For SrNiO3 (P6_3/mmc), which share of O replaced by S brings the formation energy to −1.56 eV/atom? We accept a result within 0.08 eV/atom. Calculations are done with PBEsol, using the unnamed code. The available settings are 0, 33.3, 66.7, 83.3 and 100 %. No other values can be run.

We start at 66.7 %. The result is −1.19 eV/atom. The value is too high. We do not yet know the direction, so we try 100 %. This gives −0.92 eV/atom. From the last two runs, a linear estimate gives about 21 %. The closest setting we can use is 33.3 %. This gives −1.37 eV/atom. The linear estimate from the last two runs is about 5 %. We take 0 %, the closest available setting. The result is −1.76 eV/atom. Result: no setting works. 0 % and 33.3 % sit next to each other and bracket −1.56 eV/atom. Neither is close enough. The nearest is 33.3 % at −1.37 eV/atom. Interpolating linearly between them gives about 17 %.